# WTe2 (single layer): search over biaxial strain in its plane for a target electron affinity

Using r2SCAN in VASP, I vary the biaxial strain in its plane until the electron affinity of WTe2 (single layer) is 3.75 eV to within 0.01 eV. My runs have to be done at one of -1, -0.5, 0, +0.5 and +1 %.

Starting at -0.5 %, I get 3.67 eV. The value is below the target. To find out which way to move, I ran 0 %, which gives 3.75 eV. Good enough: the result is within tolerance, and I made two runs in total.